To find which of 13 nitrogen-doped crystals that contain oxygen has a gap between filled and empty levels of 1.567 eV within 0.050 eV, candidates are calculated singly with r2SCAN in the unnamed plane-wave code.

The following values of change in volume per atom come from earlier calculations on the candidates.

```
candidate  crystal structure                     defect  change in volume (%)
Na3InP2O8               C2/m  N-doped, cell of 42 atoms                 0.762
ZnSiO3                  Imm2  N-doped, cell of 50 atoms                 0.392
SiO2                P4_2/mnm  N-doped, cell of 24 atoms                 0.916
MgCr2O4             I4_1/amd  N-doped, cell of 28 atoms                -0.083
CoSO4                   Cmcm  N-doped, cell of 36 atoms                -0.505
CaV2O5                  Pmmn  N-doped, cell of 32 atoms                -0.146
MgZn2O3                 Pmm2  N-doped, cell of 48 atoms                 0.410
CaCO3                   R-3c  N-doped, cell of 40 atoms                 0.624
NaLiNb2O6                 R3  N-doped, cell of 40 atoms                 0.541
Mg2ZnO3                P-3m1  N-doped, cell of 24 atoms                 0.658
MgZnO2                  P3m1  N-doped, cell of 36 atoms                 0.459
Al4SnO8                 C2/m  N-doped, cell of 39 atoms                 0.702
GeO2                P4_2/mnm  N-doped, cell of 24 atoms                 0.961
```

Earlier results for nitrogen-doped crystals that contain oxygen show that those with a larger change in volume per atom mostly have a larger gap between filled and empty levels. This trend guided the choice of candidates.

For N-doped CaCO3, the first candidate, the gap between filled and empty levels comes out as 2.318 eV.

The target lies below this value, so N-doped MgCr2O4, at a smaller change in volume per atom of -0.083 %, is calculated next: 0.512 eV.

Linear estimation places the target at a change in volume per atom near 0.330 %. Among the candidates left, N-doped ZnSiO3 lies nearest, at 0.392 %, and its result is 1.573 eV.

This crystal meets the target of 1.567 eV, so the search stops here.